# Mean nearest-neighbour distance of ZrTi2MoSi8 (C222) as a function of strain along [001] under uniaxial stress

For ZrTi2MoSi8 (C222), the strain along [001] under uniaxial stress is varied until the mean nearest-neighbour distance is within 0.0005 Å of 2.5632 Å. The runs use SevenNet-0 in SevenNet 0.13.0. Results can be obtained for -3.6, -2.4, -1.2 and 0 %, and for no setting in between or beyond.

A first run at 0 % yields 2.5567 Å.

Starting from an extreme setting gave a value that is too low. That leaves settings on one side only, and the next run, with -1.2 %, gives 2.5597 Å.

A straight line through the last two runs reaches the target at about -2.6 %. The nearest available setting is -2.4 %, which gives 2.5630 Å.

The value falls inside the tolerance, which ends the search.